Among 10 crystals that contain zirconium, we look for a volume per atom of 9.9 Å³, within 0.3 Å³, by computing one candidate at a time with PET-OMat-S in UPET.

All candidates come with a known mean atomic mass, given in the following table.

```
candidate          mean atomic mass (u)
Zr2Ti2CoPt (C2/m)                 88.70
ZrSi3Ge2N8 (R-3m)                 30.91
ZrNb2Ru2N5 (Imm2)                 54.92
Sr2ZrSnO6 (I4/m)                  48.12
Zr2Ti2VN5 (R3m)                   39.92
ZrCo5RuGe6 (Cmm2)                 70.98
ZrWSi2Ge2 (Amm2)                  79.42
Zr2Si3Ge (C2)                     56.56
Zr3TiN4 (Cmmm)                    47.20
ZrAl2 (P6/mmm)                    48.40
```

In earlier results for crystals that contain zirconium, crystals with a higher mean atomic mass mostly show a larger volume per atom. The search relies on this trend.

Our first calculation, for Sr2ZrSnO6, gives 14.0 Å³. A lower mean atomic mass should lower the result, so we calculate ZrSi3Ge2N8, with 30.91 u, and find 10.0 Å³. This crystal fulfils the criterion, which concludes the search.